Among 12 crystals that contain nickel, I searched for one with a minimum optical phonon frequency within 3.00 cm⁻¹ of 133.69 cm⁻¹, calculating the candidates one at a time with PET-OMat-S in UPET 0.3.1. I start from the bulk moduli obtained in earlier calculations, which the table below gives for each candidate.

```
candidate    structure  bulk modulus (GPa)
Y2MgNiAu          Cmmm                  69
ZrNiSiGe        Pmn2_1                 101
CrNiSb           P-62m                  87
Mn2NiSn           Ama2                  67
NaLiNi2O4         C2/m                 105
CoNiSiGe        Pmn2_1                 161
Ti2Ni3PdSi2       Pmm2                 166
AlGaNiRu          P4mm                 169
Li2NiAg4Pt        R-3m                  88
TaAlNiRu          P4mm                 192
NiMoSiGe        P2_1/m                 155
FeNiAu2         P4/mmm                 148
```

For crystals that contain nickel, earlier results indicate that a higher bulk modulus mostly goes with a higher minimum optical phonon frequency, and I chose the candidates with this in mind. I started with Y2MgNiAu, which gives 47.57 cm⁻¹. The result lies below the target, so the next candidate was TaAlNiRu, with a higher bulk modulus of 192 GPa. Its result is 131.86 cm⁻¹. So this is the crystal that the search was meant to find, reached after two runs.